# GaAlP2 (P3m1): finding the strain along [0001] under uniaxial stress that gives the wanted transverse strain

We want the transverse strain of GaAlP2 (P3m1) to be 0.16 %, give or take 0.03 %. The setting we change is the strain along [0001] under uniaxial stress. Each run is a PET-MAD-S 1.6 calculation in UPET. Pick from -1.6, -0.8, +0.8 and +1.6 %. Those are the only settings we can run.

At +1.6 %, the first run gives -0.26 %.

The last value was too low. Since a crystal that is stretched in one direction usually shrinks across it, the right move is toward -0.8 %. The result there is 0.14 %.

Good, that is within the tolerance. No more runs are needed.